### Selection of a crystal with a target electron affinity from single layers that contain selenium

The question addressed here is which of 11 single layers that contain selenium has an electron affinity of 3.58 eV, within 0.07 eV. The electron affinity is calculated with PBEsol in GPAW 26.7.0, one candidate at a time.

For each candidate, the band gap has been obtained in earlier calculations. These values are as follows.

```
candidate    band gap (eV)
Sb2AsPSe8             0.28
HgBiSeS2              0.73
Zr8TeSe3S12           0.44
Ga2InSe2S             1.92
Bi2Sb2TeSe5           0.60
Pb8SeS7               1.44
AlGaIn2Se4            1.53
HfSe3                 0.17
Zr3TeSeS4             0.51
Pt4SnSe10             0.97
Pb4Te3Se              0.90
```

Earlier results for single layers that contain selenium show that those with a larger band gap mostly have a smaller electron affinity. This guides the choice of candidates. The first candidate is Zr8TeSe3S12, whose electron affinity comes out as 5.31 eV. Since the value is too high, a candidate with a larger band gap follows, namely AlGaIn2Se4 with 1.53 eV. The calculation gives 3.60 eV. The result matches the target of 3.58 eV, so this is the crystal that was looked for.